The 12 films that contain carbon are searched for an ionisation energy of 5.283 eV, within 0.090 eV, by calculating one candidate at a time with PBEsol in VASP 6.6.1.

The table lists the mean nearest-neighbour distance of each candidate, as obtained in earlier calculations.

```
candidate	crystal structure	film	mean nearest-neighbour distance (Å)
KCSN(010)	–	13 Å, S at the surface	1.713
Ag2CO3(001)	P2_1/m	14.8 Å	1.570
LaLuCO(11-20)	R3m	5.3 Å	2.238
TiSi3C4(11-20)	P3m1	7.8 Å	1.852
TiSiC2(10-10)	P6_3mc	5.6 Å	1.887
BC2N(110)	P222_1	10.2 Å	1.493
CdSiTeC(11-20)	R3m	5.8 Å	2.061
Li2CN2(100)	I4/mmm	5.5 Å	1.538
Al2TeC(11-20)	R3m	7.3 Å	2.090
Ga4C3(11-20)	R-3m	6.7 Å	1.952
HfSiC2(11-20)	P3m1	8.2 Å	1.944
HfTiC2(10-10)	R-3m	3.6 Å	2.087
```

Earlier results for films that contain carbon show that a larger mean nearest-neighbour distance mostly goes with a lower ionisation energy. This guides the choice among the candidates. First candidate: HfSiC2(11-20), giving 3.699 eV. Since the value is too low, the search moves to a smaller mean nearest-neighbour distance: Ag2CO3(001) (1.570 Å), giving 6.195 eV. By a straight line through the last two results, the target lies at a mean nearest-neighbour distance of about 1.707 Å. KCSN(010) (1.713 Å) is nearest and yields 5.963 eV. This is too high, so a crystal with a larger mean nearest-neighbour distance comes next: TiSiC2(10-10), with 1.887 Å. It gives 5.256 eV. The result is within the tolerance, and this crystal is the one sought.